## Finding the pressure that gives SrCaTi2O6 (P4/mmm) the lattice parameter a we want

To find the pressure at which the lattice parameter a of SrCaTi2O6 (P4/mmm) comes to 3.877 Å (within 0.002 Å), I did a series of r2SCAN calculations with VASP. Runs are possible at 0, 1.5, 3 and 6 GPa and at no setting in between.

The first run, at 0 GPa, gave 3.886 Å.

With the current value too high, and given that pressure usually shortens the lattice parameters, the sensible next step was 1.5 GPa. It produced 3.876 Å.

Since that falls inside the tolerance, no further runs were needed. In total it took two runs.

An interpolation between the runs places exactly 3.877 Å at about 1.35 GPa.